Adjusting pressure to reach a chosen mean nearest-neighbour distance in SrZrNi4P4 (C2/m)

For SrZrNi4P4 (C2/m), I searched for the pressure that brings the mean nearest-neighbour distance to 2.3507 Å ± 0.0020 Å. All runs used SevenNet-l3i5 in SevenNet. Only the settings 0, 3, 6 and 9 GPa are open to me for calculations.

The first run, at 0 GPa, gave 2.3606 Å. The value so far is too high. Since pressure usually brings the atoms closer together, I moved to 3 GPa, which gave 2.3495 Å.

The result lies within the tolerance of the target, so no further runs are needed. By interpolation between the runs, the value would equal 2.3507 Å at about 2.68 GPa.